Looking through crystals of the Cu3Au type for the right elastic constant C11

Which of 15 crystals of the Cu3Au type has an elastic constant C11 of 351.7 GPa, to within 10.0 GPa? We calculate the elastic constant C11 for one candidate at a time, using PET-OMAD-S in UPET 0.3.1. Earlier calculations give the volume per atom for every candidate, as shown here.

```
candidate	volume per atom (Å³)
ZrIr3	15.20
CdPt3	15.73
TiRh3	13.69
Al3Cu	14.71
LuIn3	23.22
LuGa3	17.83
Al3Rh	14.23
NbZn3	14.58
InAg3	17.76
AuPd3	15.12
LuTl3	25.30
AgPt3	15.25
Pd3Sn	15.67
YIn3	23.75
YPb3	27.80
```

A helpful pattern from earlier results on crystals of the Cu3Au type is that a larger volume per atom usually comes with a lower elastic constant C11. We follow it when choosing.

We begin with LuTl3, which gives an elastic constant C11 of 49.5 GPa. The result is below the target, so the next candidate should have a smaller volume per atom. We choose TiRh3, with 13.69 Å³, and get 349.0 GPa. The answer is TiRh3, with 349.0 GPa. It took two runs to get there.